# Al (fcc): Young's modulus as a function of share of Al replaced by Cu

Which share of Al replaced by Cu gives Al (fcc) a Young's modulus of 102.0 GPa? The tolerance is 4.0 GPa. Runs with PBEsol in the unnamed plane-wave code settle this. The permitted settings are 0, 25, 75 and 100 %. Runs at other settings are not possible.

The search starts at 100 %. The value there is 160.3 GPa. The first setting tried was the outermost one available. The value it produced was too high. Only one direction is left open. The next run uses 25 % and returns 104.8 GPa. The tolerance is met. The search is complete after two runs.